Here is the search for a mean nearest-neighbour distance of 2.50 Å, within 0.04 Å, among 13 crystals of space group P4/mmm. The mean nearest-neighbour distance was calculated for one candidate at a time, with PBEsol in GPAW 26.7.0. Here are the candidates with their mean atomic mass, which we already know:

| candidate | mean atomic mass (u) |
|---|---|
| LiSc | 25.9 |
| CaTi2PbO6 | 43.9 |
| Sc2V2CuPt | 75.1 |
| TaNbIr2 | 164.6 |
| AlSn3 | 95.8 |
| Co2NiRh | 69.9 |
| Ba2TaVO6 | 60.3 |
| Sr2SbH | 74.5 |
| Cs2LiGaI6 | 110.4 |
| HgSnS2 | 95.9 |
| Al4NiCu3 | 44.7 |
| Ba2TiPbO6 | 62.6 |
| Sn2TeSe | 111.0 |

For crystals of space group P4/mmm, previous results suggest that where the mean atomic mass is higher, the mean nearest-neighbour distance is mostly larger too. I let that guide the search.

The search began with Cs2LiGaI6, giving 3.03 Å. Being above the target, this pointed towards a lower mean atomic mass, so I took Ba2TaVO6 next, with a mean atomic mass of 60.3 u, and got 2.15 Å. A linear estimate from the last two points suggests a mean atomic mass of roughly 80.2 u. The closest remaining candidate is Sc2V2CuPt at 75.1 u, which gave 2.72 Å. A linear estimate based on the last two runs points to a mean atomic mass of about 69.4 u, so I took Co2NiRh, whose mean atomic mass of 69.9 u is the nearest remaining. It gave 2.48 Å. So this is the crystal in question, and the search ended after four runs.